This search runs through 12 crystals of two elements one by one. It stops at a volume per atom of 31.60 Å³, within 0.80 Å³. All calculations use PBE+D3(BJ) in the unnamed plane-wave code. Below, each candidate appears with its known mean atomic mass.

| candidate | mean atomic mass (u) |
|---|---|
| Au2S3 (P-3m1) | 98.0 |
| Bi2Br3 (P-3m1) | 131.5 |
| InSe (P-3m1) | 96.9 |
| AgI (zinc blende) | 117.4 |
| HfN (NiAs type) | 96.2 |
| ScAl3 (Cu3Au type) | 31.5 |
| SiO2 (P-6m2) | 20.0 |
| HfCl2 (R-3m) | 83.1 |
| PtAs2 (Pa-3) | 115.0 |
| Mg2Si (antifluorite) | 25.6 |
| SrO (P6_3/mmc) | 51.8 |
| MoTe2 (P1) | 117.0 |

For crystals of two elements, mean atomic mass and volume per atom tend to rise together. Earlier results show a higher mean atomic mass mostly paired with a larger volume per atom. This steers the choice. Candidate one is InSe. Result: 29.94 Å³. That is too low. The next candidate has a higher mean atomic mass: PtAs2, at 115.0 u. It gives 17.92 Å³. Against expectation, PtAs2 moved the result away from the target. The mean atomic mass does not explain everything. Since the value is too low, we try Bi2Br3, which has a higher mean atomic mass (131.5 u). Result: 31.97 Å³. This is the crystal that was looked for. The search took three runs.